Which thickness of a film with (10-10) faces gives CrFeTe2 (P-3m1) the wanted net spin moment per atom

Using GPAW with PBEsol, runs for CrFeTe2 (P-3m1) at different values of thickness of a film with (10-10) faces are made until the net spin moment per atom comes within 0.02 μB of 1.29 μB. Of all possible settings, only 3.5, 6.9, 10.4 and 13.9 Å can be used in a run.

Starting point 10.4 Å yields 1.02 μB.

Below target so far. To find out which way to go, the next run is at 6.9 Å and gives 1.30 μB.

Close enough to 1.29 μB. Done after two runs.